# Target band gap among crystals that contain selenium

The question is which of 11 crystals that contain selenium reaches a band gap of 0.827 eV, within 0.080 eV. I compute the candidates one by one with PBE+D3(BJ) in GPAW. Before these calculations, the structures were relaxed with PBE.

The table gives the known mean atomic mass of each candidate.

| candidate | structure | mean atomic mass (u) |
|---|---|---|
| Zn2Hg2SeS3 | Pmm2 | 88.4 |
| Zn2Be2TeSe3 | Pmm2 | 64.2 |
| Cd2SeSO8 | Amm2 | 38.7 |
| CsBiP2Se6 | P2_1 | 87.8 |
| K2HgSiSe4 | I-4 | 77.8 |
| Sn2SeS3 | Ima2 | 68.8 |
| ZnPb4Se4S4 | R3m | 102.9 |
| CuPb4Se4S4 | R3m | 102.8 |
| Zn8SeS7 | Pm | 51.7 |
| Zn2SeS | P3m1 | 60.4 |
| Zn7HgSe8 | Pm | 80.6 |

My choice was guided by earlier results for crystals that contain selenium. In these, a higher mean atomic mass mostly comes with a smaller band gap. For Zn7HgSe8, the first candidate, I get 0.669 eV. Too low, so next comes Sn2SeS3 with a lower mean atomic mass of 68.8 u, giving 0.821 eV. This crystal meets the target of 0.827 eV, which ends the search.